### Looking among crystals of two elements for one with the wanted maximum zone-centre phonon frequency without LO shift

The question here is which of 11 crystals of two elements has a maximum zone-centre phonon frequency without LO shift of 480.61 cm⁻¹, within 10.00 cm⁻¹. The maximum zone-centre phonon frequency without LO shift is calculated with PBEsol in GPAW 26.7.0, one candidate at a time. Earlier calculations give the volume per atom for every candidate, as follows:

```
candidate   structure  volume per atom (Å³)
W2Mo            P-3m1                 15.58
Si3Ge5           Pmm2                 21.81
MnF2           rutile                 13.06
FeS2             Pnnm                 13.11
TaN         NiAs type                 10.62
Ir3W       Cu3Au type                 14.32
TlBr        CsCl type                 29.85
TaAl          WC type                 16.87
ZnSe         wurtzite                 22.33
Nb3Pt           Pm-3n                 16.83
TaAs2            C2/m                 17.70
```

What helps here is that, for crystals of two elements, earlier results show a larger volume per atom mostly going with a lower maximum zone-centre phonon frequency without LO shift. I picked candidates on that basis.

I started with TaN, which gave 675.34 cm⁻¹.

Since the result is above the target, I moved to a larger volume per atom and took Nb3Pt (16.83 Å³), which gave 269.91 cm⁻¹.

Drawing a straight line through the last two results, the target should lie near a volume per atom of 13.60 Å³. The closest remaining candidate is FeS2 (13.11 Å³), which gave 482.34 cm⁻¹.

Since that is close enough to 480.61 cm⁻¹, this crystal is the one the search was meant to find, and the search ends after three runs.